Among 8 crystals of space group P3m1, we search for one with a maximum zone-centre phonon frequency without LO shift of 816 cm⁻¹, within 20 cm⁻¹. Candidates are calculated one at a time with PET-OMat-S in UPET.

The candidates, with their known mean atomic mass:

| candidate | mean atomic mass (u) |
|---|---|
| Ti3Ta5C4 | 91.4 |
| NbSi5Ge3C3 | 40.6 |
| VGaC2 | 36.2 |
| MgCd2SeS2 | 65.4 |
| CoNiPt | 104.2 |
| Ga3AsPN | 54.8 |
| VCoRuSi6 | 42.2 |
| Ni5Ru3Si2Ge2 | 66.5 |

Earlier results for crystals of space group P3m1 show that those with a higher mean atomic mass mostly have a lower maximum zone-centre phonon frequency without LO shift, which guides the choice.

The maximum zone-centre phonon frequency without LO shift of Ga3AsPN, the first candidate, comes out as 547 cm⁻¹. The value is below the target. A candidate with a lower mean atomic mass, VGaC2 at 36.2 u, gives 823 cm⁻¹. With the target of 816 cm⁻¹ met within tolerance, this crystal ends the search. In total, two runs were made.